Reaching a target in-plane stress in GaAlP2 (Pmn2_1) by varying the biaxial strain in the (001) plane

Which biaxial strain in the (001) plane gives GaAlP2 (Pmn2_1) an in-plane stress of -2.1 GPa, within 0.4 GPa? We find out by calculation with PBEsol in VASP. Runs are available only at -3, -1.5, +1.5 and +3 %.

At +1.5 %, the first run yields 1.9 GPa. At this point the value is too high. A known fact helps here: more stretching needs more tensile stress. It points the search toward -1.5 %. The value for -1.5 % is -2.1 GPa. This meets the target within the tolerance. The search took two runs.